**Screening of crystals of two elements by minimum direct gap**

The aim is to identify which of 9 crystals of two elements has a minimum direct gap of 1.69 eV within 0.20 eV. Candidates are calculated one after another with GLLB-SC in GPAW. These calculations were performed on structures that had already been relaxed at the PBE+D3(BJ) level.

The candidates are listed below together with their mean atomic mass, which is known beforehand.

\begin{tabular}{lrr}
\hline
candidate & structure & mean atomic mass (u) \\
\hline
SbI3 & P-31m & 126 \\
WS3 & P-42\_1m & 70 \\
PbI2 & P3m1 & 154 \\
TeF4 & P2\_12\_12\_1 & 41 \\
HfF4 & P2/c & 51 \\
SnCl4 & P2/c & 52 \\
PdBr2 & C2/c & 89 \\
HC & P-3m1 & 7 \\
BiS2 & C2/m & 91 \\
\hline
\end{tabular}

For crystals of two elements, it is known from earlier results that a higher mean atomic mass is mostly accompanied by a smaller minimum direct gap. This trend is used to select the next candidate.

1. For HC, the first candidate, the calculated minimum direct gap is 5.96 eV.
2. This result is above the target, so a crystal with a higher mean atomic mass is taken next: WS3, whose mean atomic mass is 70 u. It gives 1.79 eV.

This is within the tolerance around the target of 1.69 eV, so this crystal is the one sought. The search is ended after two runs.